### MgZnS2 (Cm): density as a function of biaxial strain in the (001) plane

This entry seeks the biaxial strain in the (001) plane at which MgZnS2 (Cm) has a density of 2.908 g/cm³. A deviation of 0.006 g/cm³ is accepted. The runs use PBE in VASP. Runs are available only at the following settings: -1.2, 0, +1.2 and +2.4 %.

The search starts at 0 %. The value there is 2.953 g/cm³. The result up to now is too high. The relevant fact is that stretching a crystal usually lowers its density. This points toward +1.2 %. At +1.2 % the value is 2.911 g/cm³. This lies within the tolerance, and the search ends.